The aim here is to find, among 15 crystals of space group P4/mbm, one with a volume per atom of 23.1 Å³ to within 0.8 Å³. Each candidate is calculated in turn using PBE in VASP. Each candidate's mean atomic mass is known in advance, as the following table shows.

```
candidate	mean atomic mass (u)
LaB2C2	36.91
Cs3TiF7	52.69
TmNi9Sn2	77.88
La7Fe2Pb	129.13
Sr2TiSnO6	43.78
Sm2Mn2In	105.08
ErMn9Cd2	73.88
Mn2BeCo5C2	43.76
Y9Co2As4	81.18
GaTlTeSe	120.17
Mg2BeCo5B2	37.39
Sc2NiIr5B2	113.13
Mg2Ni2Sn	56.94
Nb3Mn4RuC2	62.36
MgTi2Co2	47.58
```

Among crystals of space group P4/mbm, earlier results indicate that the mean atomic mass and the volume per atom tend to rise together. This is used to guide the choice.

1. The search opens with La7Fe2Pb, and its volume per atom is 30.3 Å³.
2. Since the result is above the target, the next candidate should have a lower mean atomic mass. We pick Sm2Mn2In (105.08 u), which gives 23.0 Å³.

This crystal fits the target of 23.1 Å³, which ends the search.